A crystal with a chosen maximum zone-centre phonon frequency without LO shift from among crystals that contain yttrium

This section follows a search among 10 crystals that contain yttrium for a maximum zone-centre phonon frequency without LO shift of 199 cm⁻¹, within 20 cm⁻¹, in which the candidates are calculated one at a time with vdW-DF-cx in SIESTA 5.4.2.

The volume per atom of each candidate is already known from earlier calculations and is listed in the following table.

| candidate | structure | volume per atom (Å³) |
|---|---|---|
| YAlO3 | P3m1 | 11.729 |
| LaYO3 | P3m1 | 14.818 |
| LiYAgP2 | Pmmm | 17.239 |
| YI | P-3m1 | 34.180 |
| YPbPTe | P4/mmm | 28.174 |
| YBr | P-3m1 | 29.537 |
| YHg | CsCl type | 24.201 |
| Y2ScAlN4 | Cmmm | 12.554 |
| YPb3 | Cu3Au type | 28.312 |
| YIn3 | Cu3Au type | 24.149 |

Earlier results for crystals that contain yttrium show that those with a larger volume per atom mostly have a lower maximum zone-centre phonon frequency without LO shift. This guides the choice among the candidates.

A first calculation, for Y2ScAlN4, gives 665 cm⁻¹.

The value is above the target, and the next candidate is therefore YBr, whose volume per atom of 29.537 Å³ is larger. Its result is 229 cm⁻¹.

Since the result exceeds the target, we turn to a larger volume per atom and take YI, with 34.180 Å³, which gives 205 cm⁻¹.

The value lies within the tolerance, so this is the crystal the search was meant to find.